# Finding the biaxial strain in the (111) plane that gives HgPt3 (Cu3Au type) a chosen density

At which biaxial strain in the (111) plane does the density of HgPt3 (Cu3Au type) come to 19.792 g/cm³, within 0.010 g/cm³? We answer this with r2SCAN calculations in VASP. The available settings are -0.8, 0, +0.8 and +1.6 %. No others can be used.

We start at +1.6 %. The result is 19.617 g/cm³. The value so far is too low. We know that stretching a crystal usually lowers its density. The next setting is therefore 0 %. It gives 19.795 g/cm³. The target of 19.792 g/cm³ is met within the tolerance. The search stops here.